To establish the biaxial strain in the (001) plane that gives Sc2TaNbO8 (Pnc2) a mean nearest-neighbour distance of 1.972 Å (tolerance 0.001 Å), a series of MACE-MPA-0 calculations was performed with MACE 0.3.16. Runs are available at -1.2, 0, +1.2 and +2.4 % and at no other settings.

The first run was performed at 0 % and gave 1.981 Å.

It is known that stretching a crystal usually moves its atoms apart. With the current value too high, the search moved to −1.2 %, where the result was 1.972 Å.

With this value inside the tolerance, the search was concluded.